Lattice parameter a of ZnF2 (rutile) as a function of pressure

The target is a lattice parameter a of 4.63 Å for ZnF2 (rutile), within 0.01 Å. The setting to vary is the pressure. Each run uses PBEsol in VASP. The choice of setting is limited to 0, 3, 6, 9 and 12 GPa.

First run: 0 GPa. Result: 4.72 Å. The value so far is too high. We know that pressure usually shortens the lattice parameters. So the next setting is 6 GPa. It gives 4.63 Å. This is within the tolerance. The search ends.